### Screening crystals that contain gallium for a target estimated Vickers hardness

Sought is the one among 15 crystals that contain gallium whose estimated Vickers hardness equals 16.6 GPa within 0.2 GPa. Each candidate is calculated in turn with PET-OMAD-S using UPET 0.3.1.

Listed below is the formation energy for each candidate, as found in earlier calculations.

```
candidate,formation energy (eV/atom)
Ga3BP4 (P-43m),-0.2898
GaBPN (P3m1),-0.4804
AlGa3SbAs3 (Cm),-0.2693
Ga4Sb3P (Amm2),-0.1468
AlGa3P4 (P-4m2),-0.4425
AlGa2As2P (Imm2),-0.3842
Al3GaSb3P (Amm2),-0.1547
Ga3In4BSb8 (P3m1),0.0458
AlGa2InSbAs3 (Cm),-0.2476
Ga3InAs2P2 (Pm),-0.2909
Ga2AsP (P3m1),-0.3440
GaIn4P5 (I-4m2),-0.2292
GaIn3Sb2AsP (Pmm2),-0.1219
Ga3AlAs4 (R3m),-0.3398
GaAlSb2 (P-4m2),-0.1182
```

Among crystals that contain gallium, a higher formation energy has mostly gone with a lower estimated Vickers hardness in earlier results, and the search uses this as a guide.

1. The first candidate is AlGa2As2P, with an estimated Vickers hardness of 5.8 GPa.
2. For GaBPN, chosen for its lower formation energy of -0.4804 eV/atom after a result that was too low, the calculation gives 16.5 GPa.

This is the crystal that was looked for, and the search ends here.